We calculate the mean nearest-neighbour distance of 9 crystals that contain silicon one by one with SevenNet-0 in SevenNet until one lands within 0.020 Å of 2.342 Å.

Below, the table shows the mean atomic mass already available for all candidates.

| candidate | structure | mean atomic mass (u) |
|---|---|---|
| V10Si3Ge3 | P-62m | 51 |
| Si3GeO8 | C2 | 24 |
| V10Si3Pb3 | P-62m | 76 |
| Mg4SiSnO8 | F-43m | 27 |
| NiPt3Si3Ge | Pm | 100 |
| ZrSiC2 | Cm | 36 |
| V10Si3Sn3 | P-62m | 59 |
| SiSn | R3m | 73 |
| ScCo2Si2 | I4/mmm | 44 |

Within crystals that contain silicon, a higher mean atomic mass mostly means a larger mean nearest-neighbour distance, as earlier results show. This trend steers the selection. The first candidate is SiSn, with a mean nearest-neighbour distance of 2.620 Å. Above target. Next comes V10Si3Ge3, with a lower mean atomic mass (51 u), and the result is 2.427 Å. A straight line through the last two results puts the target at a mean atomic mass of about 41 u. The closest remaining candidate is ScCo2Si2, at 44 u, and it gives 2.382 Å. Fitting a straight line to the last two points gives a mean atomic mass of roughly 38 u. Of the remaining crystals, ZrSiC2 comes closest at 36 u. It yields 1.992 Å. After four runs, the search stops with no hit. The rule that guides it points to a mean atomic mass from 36 u to 44 u, and the remaining candidates all lie outside that window. ScCo2Si2 comes closest, with 2.382 Å.